We search for the pressure that brings the density of GaB3Sb2As2 (P3m1) to 6.35 g/cm³ ± 0.03 g/cm³. All runs use PBEsol in VASP. Only the settings 0, 4, 8 and 12 GPa can be used.

The first run, at 0 GPa, gives 5.73 g/cm³.

So far the value is too low. We know that pressure raises the density. The search therefore moves to 4 GPa and obtains 5.96 g/cm³.

A linear estimate from the last two runs puts the target near 10.8 GPa. We run at 12 GPa, the closest setting, and get 6.34 g/cm³.

The target is met within the tolerance, and the search is complete.